The target is a volume per atom of 11.159 Å³ for HfNb2MoN4 (P2/m), with a tolerance of 0.020 Å³, and the setting to be varied is the biaxial strain in the (001) plane. The calculations are done with MACE-MPA-0 in MACE. The calculations are possible at the settings 0, +1, +2 and +3 % and at no others.

The initial run is made at 0 % and gives 11.018 Å³. Stretching a crystal usually gives it more volume, as is known from physics. With the current value too low, this fixes the side on which the next setting lies, and +1 % was therefore run. Its result was 11.158 Å³. This result lies close enough to the target, so no further runs are needed.